This entry determines, by PBEsol calculations in VASP, the strain along [001] under uniaxial stress at which AlIn2N3 (I-4m2) attains a volume per atom of 13.743 Å³ within 0.006 Å³. I can only run calculations at the following settings: 0, +1.2, +2.4 and +3.6 %.

The run at 0 % comes first and gives 13.632 Å³.

With the value too low at this point, I use the fact that stretching a crystal usually gives it more volume. Accordingly I run +2.4 % next, which gives 13.707 Å³.

Drawing a straight line through the two latest results, I expect the target at roughly +3.6 %. The nearest setting I can use is +3.6 %. It gives 13.747 Å³.

The result falls inside the tolerance, and I stop the search at this point.

The following table collects the runs I have described, kept in the order I ran them.

```
strain (%)  volume per atom (Å³)
0                         13.632
2.4                       13.707
3.6                       13.747
```